**Formation energy across crystals that contain strontium**

Using PBEsol in Quantum ESPRESSO, candidates from 10 crystals that contain strontium are calculated one after the other until one has a formation energy within 0.090 eV/atom of -2.601 eV/atom.

Previous calculations give these volumes per atom for the candidates.

```
candidate,structure,volume per atom (Å³)
Sr3TiNb2O9,P-3m1,12.58
BaSrNF,R3m,20.43
Sr2TaBiO6,R-3,14.62
Sr4HfTiNb2O12,I4/mmm,12.87
Ba3SrTe4,Pm-3m,40.62
SrTi2SnO6,Amm2,12.13
SrTiGaIr,F-43m,17.52
Sr2FeMoSe6,Fm-3m,23.66
SrMgTeSe,R3m,27.64
Sr2TiRuO6,I4/m,11.79
```

For crystals that contain strontium, past results show a larger volume per atom usually together with a higher formation energy. Candidates are picked accordingly.

First candidate: Ba3SrTe4, with a formation energy of -1.752 eV/atom. With the value too high, SrMgTeSe comes next for its smaller volume per atom of 27.64 Å³, and it gives -1.417 eV/atom. SrMgTeSe moves the value away from the target, contrary to the rule of thumb. The volume per atom alone does not decide the outcome, so the search continues. With the value too high, SrTiGaIr comes next for its smaller volume per atom of 17.52 Å³, and it gives -0.138 eV/atom. This goes the wrong way, with SrTiGaIr further from the target than the previous candidate. More than volume per atom matters here, and the search carries on. With the value too high, Sr2TiRuO6 comes next for its smaller volume per atom of 11.79 Å³, and it gives -2.600 eV/atom. That matches the target within tolerance, and the search ends with this crystal.